# Search among sheets that contain chlorine for a target energy above the bulk

To identify which of 10 sheets that contain chlorine reaches an energy above the bulk of 0.30 J/m², within 0.01 J/m², the candidates are calculated in turn with PET-OMat-S+D3(BJ) in UPET 0.3.1. The mean nearest-neighbour distance of each candidate is known from earlier calculations and is listed below.

```
candidate           form  mean nearest-neighbour distance (Å)
CaMgCl4         2 layers                                 2.56
BeCl2           2 layers                                 2.25
Sn2AsPCl2       2 layers                                 2.43
Zn2NCl          2 layers                                 2.06
CdHgCl4     single layer                                 2.67
NiBrCl          2 layers                                 2.44
YCl3            2 layers                                 2.64
CaMg2Cl6        2 layers                                 2.53
ZrTi3N4Cl4      2 layers                                 2.17
Cd3Br4Cl2   single layer                                 2.73
```

Earlier results for sheets that contain chlorine indicate that a larger mean nearest-neighbour distance mostly comes with a lower energy above the bulk, and the candidates are chosen with this in mind.

An energy above the bulk of 0.19 J/m² is obtained for the first candidate, Cd3Br4Cl2.

The result falls short of the target, and a candidate with a smaller mean nearest-neighbour distance is therefore chosen, namely Sn2AsPCl2 (2.43 Å). It yields 0.31 J/m².

With this result, the search is concluded. This crystal meets the target.